It is to be found which of 12 crystals that contain magnesium reaches an elastic constant C12 of 32 GPa to within 3 GPa. For this, PET-OMat-S+D3(BJ) calculations in UPET 0.3.1 are run on one candidate at a time. Values of volume per atom from earlier calculations are given below for each candidate.

| candidate | structure | volume per atom (Å³) |
|---|---|---|
| Mg2PBr | R3m | 26.43 |
| MgSn2I3Br3 | P-31m | 34.46 |
| Mg3HgSeS3 | P3m1 | 24.03 |
| MgZn4Se4S | R3m | 22.61 |
| MgCu2GeTe4 | I-42m | 27.83 |
| CsRbMgSe2 | P-4m2 | 34.63 |
| Mg2SiSnN4 | I-4 | 12.21 |
| MgZrN2 | R-3m | 11.28 |
| Mg2PCl | R3m | 24.16 |
| MgSc2Se4 | R-3m | 26.64 |
| MgZn2CdSe4 | P3m1 | 24.93 |
| MgO | zinc blende | 11.97 |

Earlier results for crystals that contain magnesium show that those with a larger volume per atom mostly have a lower elastic constant C12. This trend is used to guide the choice of candidates.

A first calculation was made for Mg2PCl, giving 46 GPa.

The last result lies above the target, which points to a crystal with a larger volume per atom. MgCu2GeTe4, at 27.83 Å³, produces 45 GPa.

Since the result was too high, MgSn2I3Br3 was chosen next for its larger volume per atom of 34.46 Å³. A value of 22 GPa was obtained.

At this stage the search is considered complete, with no crystal found. The results so far, read together with the search rule, point to a volume per atom between 27.83 Å³ and 34.46 Å³. No untried candidate is located in that range. Of all the results, the one for MgSn2I3Br3 came closest, at 22 GPa. The total effort amounted to three runs.